## How the share of Ge replaced by Si controls the density of Ge3N4 (P31c)

We want the share of Ge replaced by Si at which Ge3N4 (P31c) has a density of 4.847 g/cm³, give or take 0.100 g/cm³. To find it we run LDA calculations with the unnamed code. What we have to work with is a fixed set of settings, namely 0, 25, 66.7, 75 and 100 %.

Beginning at 66.7 %, the result is 4.024 g/cm³. Too low, but one run alone doesn't show the direction, so we try 75 % next and get 3.832 g/cm³. A straight line through the last two runs reaches the target at about 31.1 %. The nearest setting we can use is 25 %, and it gives 4.890 g/cm³. That is close enough, and with three runs made the search is finished.